### Locating the strain along [11-20] under uniaxial stress at which In2Se3 (P-3m1) reaches a target volume per atom

For In2Se3 (P-3m1), we vary the strain along [11-20] under uniaxial stress until the volume per atom matches 27.016 Å³ within 0.020 Å³. All runs use rVV10 in VASP. The available settings are limited to -1.6, -0.8, 0, +0.8 and +1.6 %.

We start at +1.6 % and obtain 27.255 Å³. We know that stretching a crystal usually gives it more volume. As the present value is too high, the search continues with +0.8 % and obtains 27.177 Å³. A linear estimate from the last two runs places the target near −0.85 %. We run the closest available setting, −0.8 %, and obtain 27.020 Å³. This satisfies the tolerance, and the search concludes.